The aim is to find, among 10 crystals that contain zinc, one whose minimum direct gap equals 3.53 eV within 0.07 eV. Candidates are calculated one at a time with PBE, using GPAW. The crystal structures had been relaxed with PBEsol before these calculations. The table below gives the known mean atomic mass for every candidate.

```
candidate           mean atomic mass (u)
Zn5HgTe4Se2 (P3m1)                   100
Zn4Si2GeSnN8 (P1)                     39
MgZnO2 (C2/m)                         30
ZnPb3Se4 (P3m1)                      125
ZnHgS2 (P2)                           83
ZnCdTeSe (P3m1)                       96
MgZnSi2O6 (Cm)                        24
Zn3CdS4 (Amm2)                        55
Zn3HgTe3S (Pmm2)                     101
Mg3Zn2Se5 (C2/m)                      60
```

Earlier results for crystals that contain zinc link a higher mean atomic mass to a smaller minimum direct gap in most cases, and the candidates are chosen accordingly.

1. We start with MgZnO2, which gives 2.37 eV.
2. This is below the target, so a crystal with a lower mean atomic mass is next: MgZnSi2O6, with 24 u. It gives 3.57 eV.

It is the crystal that was looked for, and the search ends here.